# Following the transverse strain of NbWAs2P2 (Cm) as the strain along [001] under uniaxial stress changes, up to the target value

Using PET-OMat-S in UPET, we look for the strain along [001] under uniaxial stress that brings the transverse strain of NbWAs2P2 (Cm) to 0.77 %, within 0.07 %. We're limited here, because the only settings available for a run are -3, -1.5, +1.5 and +3 %.

The first run is at -1.5 %, and it comes out at 0.39 %.

The value so far is too low, and since a crystal that is stretched in one direction usually shrinks across it, the next setting to try is -3 %, which gives 0.76 %.

So we have hit the target of 0.77 % within the tolerance, and it took two runs in total.